## Finding the strain along [11-20] under uniaxial stress at which NbMn2 (P6_3/mmc) reaches a target mean nearest-neighbour distance

The aim of this numerical experiment is to find the strain along [11-20] under uniaxial stress at which the mean nearest-neighbour distance of NbMn2 (P6_3/mmc) reaches 2.507 Å, within 0.001 Å, using PBE calculations in Quantum ESPRESSO 7.5. Runs are available at -1.5, -1, -0.5 and 0 % and at no other setting.

The first run, at 0 %, gives 2.511 Å. As the current result is too high and stretching a crystal usually moves its atoms apart, the search continues on the side this indicates, with -1 %. That run gives 2.500 Å. From a straight line through the last two points, the target should lie at about -0.36 %. The closest setting that can be used is -0.5 %, which yields 2.506 Å. That is close enough to the target, so the search stops at this point, having taken three runs.